Which of the crystals of space group P-4m2 has the wanted volume per atom

There are 11 crystals of space group P-4m2 to choose from. The aim is a volume per atom of 20.3 Å³, within 0.9 Å³. Candidates are calculated one after the other with PBEsol in VASP 6.6.1.

The following table gives one known value per candidate, the mean atomic mass.

```
candidate    mean atomic mass (u)
KLiTiN2                      24.4
Al3CuAs2S2                   44.8
Si5Ge3                       44.8
Si7C                         26.1
Zr3SiO8                      35.8
Zn2TeSe                      84.3
InBP2                        46.9
Ba3Sr3Sn2S2                  97.6
AgBi3As2Te2                 142.5
TaNbC2                       74.5
GaInSb2                     107.0
```

Earlier results for crystals of space group P-4m2 help here. In them, mean atomic mass and volume per atom mostly increase together. The choice of candidate follows from this.

1. We start with Ba3Sr3Sn2S2. The calculation gives 38.4 Å³.
2. This is above the target. A lower mean atomic mass should help. KLiTiN2 has a mean atomic mass of 24.4 u, and its result is 15.1 Å³.
3. Since the result is too low, the next candidate has a higher mean atomic mass. It is Al3CuAs2S2, whose mean atomic mass is 44.8 u. The calculation gives 20.4 Å³.

This is within the tolerance of the target. This crystal is the one we were looking for.